In this example we want to find the biaxial strain in the (0001) plane at which the mean nearest-neighbour distance of GeSnTeSe (R3m) comes to 2.890 Å, within 0.004 Å. We answer this with calculations using PBEsol in VASP. Only -3, -1.5, 0, +1.5 and +3 % are available as settings for the runs, and any answer must be chosen from among them.

Our first calculation, at 0 %, yields 2.852 Å. Since the result so far is too low and since stretching a crystal usually moves its atoms apart, the sensible next step is +1.5 %. Running it gives 2.872 Å. If we draw a straight line through the two most recent results, it meets the target near +2.9 %. We therefore run at +3 %, the closest available setting, and get 2.892 Å. The result lies within the tolerance, which means the search is finished. Reaching 2.890 Å took three runs.